Biaxial strain in the (001) plane as a control on the strain normal to the plane of AuBr (P4_2/ncm)

Which biaxial strain in the (001) plane gives AuBr (P4_2/ncm) a strain normal to the plane of 2.72 %, within 0.30 %, is the question here, and calculations with PBE+D3 in SIESTA settle it. Runs are available at -2.4, -1.2, +1.2 and +2.4 % and at no other settings.

At −2.4 %, the first calculation yields 3.35 %. The value so far is too high. Since a crystal that is stretched in a plane usually gets thinner across it, the search moves to +1.2 %, which gives −1.74 %. With the target enclosed by −2.4 % and +1.2 %, the search moves to −1.2 % in between and finds 1.71 %. No available setting meets the target. The target of 2.72 % lies between the results for −2.4 % and −1.2 %, which are neighbours, and −2.4 % comes closest with 3.35 %. Linear interpolation between them places the target near −1.9 %.